### Search over biaxial strain in the (0001) plane for a target volume per atom of Ge2Sb2Te5 (P-3m1)

Calculations with CP2K at the LDA level are used to find the biaxial strain in the (0001) plane at which Ge2Sb2Te5 (P-3m1) has a volume per atom of 28.760 Å³ ± 0.040 Å³. The permitted settings are -2.25, -1.5, -0.75 and 0 %. No other values can be requested.

The first run, at 0 %, gives 28.854 Å³.

Value so far: too high. Physically, stretching a crystal usually gives it more volume. The search therefore moves to -0.75 %, with the result 28.630 Å³.

Between -0.75 % and 0 %, which are neighbours in the set of settings, the result crosses 28.760 Å³ without coming within the tolerance. Closest: 0 %, 28.854 Å³. Estimated position of 28.760 Å³ by linear interpolation: about -0.31 %.